## Crystals of space group R32: identification of a crystal with a specified longitudinal speed of sound

Task: among 11 crystals of space group R32, find one with a longitudinal speed of sound of 6.425 km/s ± 0.200 km/s. Candidates are calculated one by one with PBEsol in the unnamed code.

Values of mean nearest-neighbour distance for the candidates are known from earlier calculations and are given in the following table.

```
candidate	mean nearest-neighbour distance (Å)
Ti3Ta3Al2	2.618
BaSr2Pt3Sb3	2.892
Pd5Sn	2.767
W5Mo3	2.583
Cs12Br5Cl3O2	3.088
TaV2N3	2.087
AlGaO3	1.896
InPd5	2.759
YScO3	2.141
VMo2N3	2.112
Ta3Al2W3	2.595
```

Earlier results for crystals of space group R32 show that those with a larger mean nearest-neighbour distance mostly have a lower longitudinal speed of sound. This trend, which holds for crystals of space group R32, was used to guide the choice. Starting with Pd5Sn, a longitudinal speed of sound of 4.673 km/s is obtained. This is too low, so a crystal with a smaller mean nearest-neighbour distance is taken next: W5Mo3, with 2.583 Å. It gives 5.444 km/s. The value falls short of the target. A smaller mean nearest-neighbour distance is chosen, that of YScO3 (2.141 Å), giving 7.431 km/s. Result after three runs: the interval from 2.141 Å to 2.583 Å is indicated for the mean nearest-neighbour distance, but no candidate left untried lies inside it. The nearest value was 5.444 km/s, found for W5Mo3. The search is recorded as ending without a match.